At which thickness of a film with (001) faces does the minimum direct gap of CO2 (P4_12_12) come to 8.073 eV, within 0.003 eV? This is determined with B3LYP in the unnamed code. Before the calculations, each structure was relaxed with PBE. Calculations are available only at 4.2, 8.5, 12.7 and 16.9 Å.

The first run, at 8.5 Å, gives 8.066 eV. This falls short of the target, and a single point does not show which way to move. A run at 16.9 Å gives 8.082 eV.

The results at 8.5 Å and 16.9 Å bracket the target. A run at 12.7 Å, between the two, gives 8.074 eV. The result matches the target of 8.073 eV within tolerance, and no further runs are needed.